### Searching films that contain germanium for a target ionisation energy

For 10 films that contain germanium, PBEsol calculations in VASP 6.6.1 determine the ionisation energy one crystal at a time until one matches 8.11 eV within 0.10 eV.

Earlier calculations give the band gap of each candidate, listed below.

```
candidate      crystal structure                              film  band gap (eV)
GeSnO4(001)               P2_1/c                             7.4 Å            0.9
HfGeO4(100)                 Cmmm                            13.0 Å            1.1
Sc2GeTe4(100)              I-4m2                            11.7 Å            0.5
SiGe2H(001)                    –  10 Å, H-capped, H at the surface            0.9
Si2Ge3C(100)                Imm2                             3.6 Å            0.2
TiGeO4(100)                 Imm2                             3.7 Å            3.8
GeSnTeSe(010)                R3m                             8.4 Å            0.6
GeSn2N4(010)              P2_1/m                             6.6 Å            0.4
Si2Ge(11-20)                P3m1                   3.9 Å, H-capped            2.1
Si2GeC(010)                   Cm                             3.5 Å            0.9
```

In earlier results, films that contain germanium whose band gap is larger mostly show an ionisation energy that is higher. The choice of candidates relies on this.

1. We start with Sc2GeTe4(100), whose ionisation energy comes out as 4.85 eV.
2. To raise the value, the next candidate is Si2Ge(11-20), with a larger band gap of 2.1 eV. It gives 5.01 eV.
3. The result falls short of the target. We pick TiGeO4(100), with a larger band gap of 3.8 eV, and obtain 8.11 eV.

This is the crystal the search looks for, so the search stops.